**Selecting from crystals of four elements by effective hole mass**

Task: find which of 10 crystals of four elements had an effective hole mass of 1.7 mₑ, within 0.1 mₑ. The effective hole mass was calculated with PBE in the unnamed plane-wave code, one candidate at a time. Earlier calculations had given the minimum direct gap for every candidate. These values are listed below.

```json
[
  {"candidate": "Cs2Cd2I3Cl3 (P-4m2)", "minimum direct gap (eV)": 0.8},
  {"candidate": "ZrHfSn2O8 (Pmmm)", "minimum direct gap (eV)": 1.8},
  {"candidate": "Al2Ga3InN6 (P3m1)", "minimum direct gap (eV)": 1.0},
  {"candidate": "Lu2AlGaO6 (R3)", "minimum direct gap (eV)": 4.2},
  {"candidate": "Zn4CdGeO6 (Cm)", "minimum direct gap (eV)": 1.4},
  {"candidate": "AlGaIn2S6 (Cm)", "minimum direct gap (eV)": 1.3},
  {"candidate": "Na4CaTe2Cl2 (I4/mmm)", "minimum direct gap (eV)": 1.4},
  {"candidate": "Al2GaAs2P (Cm)", "minimum direct gap (eV)": 1.6},
  {"candidate": "KSc2TaO6 (P4mm)", "minimum direct gap (eV)": 2.0},
  {"candidate": "Mg2TiSiO6 (R3)", "minimum direct gap (eV)": 3.5}
]
```

For crystals of four elements, earlier results showed minimum direct gap and effective hole mass rising together: where the minimum direct gap was larger, the effective hole mass was mostly larger as well. The candidates were chosen accordingly.

1. Started with Lu2AlGaO6, which gave 2.5 mₑ.
2. Too high, so a crystal with a smaller minimum direct gap was taken next: Mg2TiSiO6 (minimum direct gap 3.5 eV). It gave 1.7 mₑ.

The value fell within the tolerance, so the search ended with this crystal.